Using UPET 0.3.1 with PET-OMAD-S, we calculate the formation energy of one candidate at a time until one of the 11 crystals that contain zinc comes within 0.020 eV/atom of -0.771 eV/atom. The following table gives the mean nearest-neighbour distance for each candidate, as obtained in earlier calculations.

\begin{tabular}{lrr}
\hline
candidate & structure & mean nearest-neighbour distance (Å) \\
\hline
Zn3Cu5Au4 & P321 & 2.643 \\
Zn2CdTeSe2 & P3m1 & 2.492 \\
Zn2Cd2Te3S & Cm & 2.547 \\
Zn3Ga3Pt4 & P2/m & 2.514 \\
ZnCdAsCl & R3m & 2.502 \\
Zn4SiPb3As8 & C2 & 2.453 \\
ZnAl2 & I4/mcm & 2.615 \\
CaZn2Ge2 & P4/nmm & 2.619 \\
Zn3SeS2 & Imm2 & 2.337 \\
LiZnSb & P6\_3mc & 2.704 \\
ZnAl & Cmmm & 2.672 \\
\hline
\end{tabular}

The search is guided by a trend seen in earlier results for crystals that contain zinc, where a larger mean nearest-neighbour distance mostly goes with a higher formation energy.

The first candidate is ZnAl2, and its formation energy comes out as 0.051 eV/atom. Since we are above the target, we move to a smaller mean nearest-neighbour distance. The candidate is Zn3SeS2 (2.337 Å), and it gives -0.772 eV/atom. This crystal is the one we were looking for, since its result lies within the tolerance of the target.